This search looks for the share of Ga replaced by In at which Sc3Al3Ga5BN12 (P31m) reaches a formation energy of -1.02 eV/atom, within 0.01 eV/atom. I ran the calculations with r2SCAN in the unnamed code. Calculations can be carried out at 0, 40, 60, 80 and 100 % and at no other setting.

Starting point: 80 %, result -0.91 eV/atom. With the value too high and only one run done, I chose 100 % as a probe. It gave -0.86 eV/atom.

The linear estimate from the two latest runs is 36 %. Taking the nearest setting, 40 %, I obtained -1.02 eV/atom. The result lies within the tolerance of the target, so no further runs are needed.